Question: at which biaxial strain in the (10-10) plane does the volume per atom of Ba2NaLiAs2 (P-62m) reach 29.01 Å³, within 0.09 Å³? Answered by calculations with PBE in GPAW. Runs can be set up at -3, -1.5, 0, +1.5 and +3 %. Intermediate settings are not possible.

Initial setting +1.5 %. Result: 29.96 Å³. Value too high at this point. Because stretching a crystal usually gives it more volume, the correction points toward -1.5 %. Run at -1.5 %: 29.04 Å³. That meets the target 29.01 Å³ within tolerance. Search stopped after two runs.